We searched for the biaxial strain in the (0001) plane that brings the in-plane stress of ScFeBi2O6 (R3) to 6.403 GPa within 0.700 GPa, using PBEsol in VASP. Runs are available only at -2.4, -1.2, +1.2 and +2.4 %.

First result: 3.389 GPa, at +1.2 %.

So far the result is too low, and more stretching needs more tensile stress. The search therefore moves to +2.4 %, with 6.537 GPa.

This lies close enough to the target of 6.403 GPa, and the search is complete after two runs.